### Finding a target substitution energy among selenium-doped crystals

I looked for a crystal with a substitution energy of 4.8 eV, within 0.2 eV, among 13 selenium-doped crystals, working through them one at a time with PET-MAD-S 1.6 in UPET.

Earlier calculations give the change in volume per atom for every candidate, and I have collected these in the following table.

| candidate | crystal structure | defect | change in volume (%) |
|---|---|---|---|
| ZrTe | WC type | Se-doped, cell of 36 atoms | -0.917 |
| Ti2N | I4_1/amd | Se-doped, cell of 30 atoms | 4.893 |
| SrAg4Sb2 | R-3m | Se-doped, cell of 28 atoms | -0.711 |
| B5As2P3 | Imm2 | Se-doped, cell of 30 atoms | 1.398 |
| Al2BAs3 | P3m1 | Se-doped, cell of 24 atoms | -0.070 |
| Al2SbAs | P-4m2 | Se-doped, cell of 32 atoms | 0.274 |
| Al2Ga3As5 | R3m | Se-doped, cell of 40 atoms | 0.539 |
| Ir2P | antifluorite | Se-doped, cell of 24 atoms | 1.552 |
| SnS | Pnma | Se-doped, cell of 32 atoms | 0.716 |
| MgCuAs | P4/nmm | Se-doped, cell of 24 atoms | 1.141 |
| NiSbS | P2_13 | Se-doped, cell of 24 atoms | 1.113 |
| TaCu3Te4 | P-43m | Se-doped, cell of 32 atoms | -0.836 |
| In3AsPN | P3m1 | Se-doped, cell of 24 atoms | 1.274 |

Among selenium-doped crystals, a larger change in volume per atom has mostly gone with a higher substitution energy in earlier results, which helped decide which candidate to try.

1. I started with Se-doped NiSbS, whose substitution energy came out at 0.2 eV.
2. The value fell short, so I went on to Se-doped Ir2P, whose change in volume per atom of 1.552 % is larger. It came out at 3.2 eV.
3. Being too low, the result pointed to a crystal with a larger change in volume per atom. That was Se-doped Ti2N, at 4.893 %, with a result of 4.8 eV.

That matches 4.8 eV, so this crystal is the one the search was after.